A band gap of 2.47 eV, within 0.10 eV, is the target for a search among 13 crystals that contain tin. Each candidate is calculated in turn with rSCAN in VASP 6.6.1. The calculations were performed on structures relaxed in advance with PBEsol. For every candidate, the mean atomic mass is available in advance, as listed here.

```
candidate,structure,mean atomic mass (u)
Ba2SnPbO6,P4/mmm,69.7
SnPb,R-3m,163.0
GeSn,P-6m2,95.7
Ta2SnPbS4,P-3m1,102.0
Cs2SnPbI6,P4/mmm,135.3
Sn6Te3Se2S,C2/m,107.1
Ba2ZrSnO6,P4/mmm,58.1
ZrHfSn2O8,P-1,52.9
SiGe2SnO8,Pm,35.0
MgGa2SnN4,Pm,42.3
Sn4SeS7,R3m,64.9
SnPb,CsCl type,163.0
Sc2GeSnSb2S8,C222,55.8
```

A trend is known from earlier results for crystals that contain tin: a higher mean atomic mass mostly goes with a smaller band gap. It is applied here to guide the choice.

The search starts with MgGa2SnN4, which gives 1.33 eV.

A lower mean atomic mass is sought because the last value is too low. The candidate SiGe2SnO8 (35.0 u) is taken and gives 2.45 eV.

This result is close enough to 2.47 eV, and the crystal is taken as the one sought. In total, two runs were made.